This section searches 13 films that contain indium for one whose band gap is 1.48 eV, within 0.08 eV. Each candidate is calculated separately with PBE in GPAW. Values of mean nearest-neighbour distance from earlier calculations are available for all candidates and are given below.

```
candidate        crystal structure                    film  mean nearest-neighbour distance (Å)
ScInS3(010)                     Cm                   5.7 Å                               2.4402
InCuO2(11-20)                  R3m                   3.5 Å                               1.9611
SrGa2In2(010)                 Imm2                   7.3 Å                               2.9046
AlInSbP(11-20)                 R3m                   4.3 Å                               2.4570
InTe(110)                rock salt                   6.7 Å                               3.0823
InCuTe2(010)                  C2/m                   4.1 Å                               2.5168
Al4InAs2P3(010)                 Cm                   4.0 Å                               2.3595
In2AsP(001)                  P2_13                  11.1 Å                               2.5625
In2CS(11-20)                   R3m                   7.7 Å                               2.2587
GaIn2As3(11-20)               P3m1                   8.5 Å                               2.5686
InTl(11-20)                   R-3m                   5.2 Å                               3.4003
Al2InP2N(11-20)               P3m1                   3.7 Å                               2.1266
Li3GaIn(11-20)                   –  9 Å, In at the surface                               2.7332
```

In selecting candidates, use was made of the observation that films that contain indium with a larger mean nearest-neighbour distance mostly have a smaller band gap, according to earlier results. For the first candidate, AlInSbP(11-20), the band gap comes out as 1.65 eV. To lower the result, a candidate with a larger mean nearest-neighbour distance is selected: In2AsP(001) (2.5625 Å), giving 0.51 eV. The value falls short of the target. The next candidate therefore has a smaller mean nearest-neighbour distance: InCuTe2(010), at 2.5168 Å, which gives 1.53 eV. As the result lies within the tolerance, the search ended with this crystal.